## A screen of crystals of space group I-4m2 by formation energy

The search covers 15 crystals of space group I-4m2, looking for a formation energy of −3.085 eV/atom with a tolerance of 0.050 eV/atom. Each candidate is calculated separately with HSE06 in the unnamed code. Earlier calculations provide the mean nearest-neighbour distance of all candidates, as summarized below.

```
candidate    mean nearest-neighbour distance (Å)
AlGaPN                                      2.29
Al2CuAsSe2                                  2.43
SrCuAuGe2                                   2.70
Ti4CN2                                      2.06
LiIn2BiSe2                                  2.65
BaMgAl3                                     2.90
Al2CuAsTe2                                  2.53
In2AuBiSe2                                  2.69
Cd5S4O                                      2.45
SrCuAgGe2                                   2.70
In2AgBiSe2                                  2.71
Mg2Zn2HgSe5                                 2.53
ZnCd4Te4Se                                  2.74
LuScV2O8                                    1.78
Cd3Hg2SeS4                                  2.57
```

Earlier results show a trend among crystals of space group I-4m2: the mean nearest-neighbour distance and the formation energy mostly rise together, so a larger mean nearest-neighbour distance points to a higher formation energy. The candidates are chosen accordingly.

Calculation starts with In2AgBiSe2, whose formation energy comes out at −0.329 eV/atom. A value that is too high calls for a smaller mean nearest-neighbour distance, so LuScV2O8, whose mean nearest-neighbour distance is 1.78 Å, is calculated next, giving −3.057 eV/atom. The search therefore ends here, with this crystal as the one sought.